Which of 13 crystals that contain magnesium has a band gap of 3.50 eV, within 0.10 eV? The band gap is calculated for one candidate at a time with PBE+D4 in VASP. Structural relaxation had been carried out earlier with PBE.

The known mean atomic masses of the candidates are as follows.

```
candidate,structure,mean atomic mass (u)
Mg2ZnO3,Immm,27.00
Mg2Zn2CdO5,Cm,37.18
Mg4CdO5,Cm,28.96
MgZnCd2O4,Pm,47.31
CsMgCl3,P6_3/mmc,52.71
Mg4As2O9,P-3c1,26.07
MgZn5O6,P3m1,37.27
Li2MgSi2O6,R-3,17.30
MgCdSe2,P3m1,73.66
MgCu2Si2O6,R-3,27.60
MgSiO3,C2/m,20.08
MgZn3CdO5,Cm,41.28
Na2MgSi2O6,R-3,20.22
```

Within crystals that contain magnesium, earlier work shows that a smaller band gap is mostly found together with a higher mean atomic mass, and candidates are chosen accordingly.

The search begins with Mg2ZnO3, which gives 2.66 eV. The value lies below the target, so Li2MgSi2O6, whose mean atomic mass of 17.30 u is lower, is calculated next, giving 3.48 eV. This crystal meets the target within the tolerance and is the one sought, found after two runs.